Searching crystals of three elements for one with the wanted minimum direct gap

My goal was to find, among 10 crystals of three elements, one whose minimum direct gap comes to 6.284 eV within 0.200 eV. I ran HSE06@PBE calculations in GPAW for one candidate at a time. Before these calculations I had relaxed the crystal structures with r2SCAN.

Here are the candidates with their mean atomic mass, which I had beforehand:

\begin{tabular}{lrr}
\hline
candidate & structure & mean atomic mass (u) \\
\hline
LaClO & P4/nmm & 63.5 \\
ZrGe3O8 & P-4m2 & 36.4 \\
Al3GaO6 & Cm & 24.7 \\
NaBrO3 & P2\_13 & 30.2 \\
KAgO & I4/mmm & 54.3 \\
YAlO3 & P6\_3/mmc & 32.8 \\
CaCO3 & P321 & 20.0 \\
AlBP2 & P3m1 & 24.9 \\
HfSnS4 & Cm & 70.9 \\
Al2In3Sb5 & C2 & 100.7 \\
\hline
\end{tabular}

For crystals of three elements, previous results suggest that a higher mean atomic mass tends to mean a smaller minimum direct gap, and I picked candidates accordingly. I began with HfSnS4 and found a minimum direct gap of 1.296 eV. Too low. Next I took CaCO3, whose mean atomic mass is lower (20.0 u), and got 7.510 eV. The last two points, on a straight line, suggest a mean atomic mass of about 30.0 u. Among those left, NaBrO3 is nearest with 30.2 u. It came out at 6.295 eV. So this is the crystal I was looking for, and I stopped after three runs.